The aim is the pressure that brings the band gap of ZrO2 (fluorite) to 3.45 eV, within 0.01 eV. Calculations with PBEsol+SOC in Quantum ESPRESSO answer this. The calculations use structures previously relaxed with PBEsol. The accessible settings are limited to 0, 3, 6, 9 and 12 GPa.

The calculation at 0 GPa comes first and gives 3.33 eV.

The value from the first run, made at an extreme setting, is below the target. The search therefore moves to the settings on one side, starting with 6 GPa, which gives 3.39 eV.

A straight line through the last two runs reaches the target at about 12.0 GPa. The nearest available setting, 12 GPa, gives 3.44 eV.

The target of 3.45 eV is thus met within tolerance, after three runs.

The runs described above are summarized in the following table, in order of execution.

```
pressure (GPa)  band gap (eV)
0                        3.33
6                        3.39
12                       3.44
```